At which pressure does the lattice parameter a of CdPtH6 (R-3) reach 4.5501 Å, within 0.0100 Å? Calculations with PET-OMAD-S in UPET answer this. Calculations are available only at the following settings: 0, 1.5, 3 and 6 GPa.

At 0 GPa, the result is 4.5794 Å. The value so far is too high. Since pressure usually shortens the lattice parameters, the next run moves to 3 GPa, which gives 4.4413 Å. The runs at 0 GPa and 3 GPa lie on either side of the target. At 1.5 GPa, in between, we obtain 4.5053 Å. Neither 0 GPa nor 1.5 GPa gives a result within the tolerance, although the target of 4.5501 Å falls between them and no setting lies in between. Of the two, 0 GPa comes closer, with 4.5794 Å. A straight line through both results meets the target at roughly 0.6 GPa.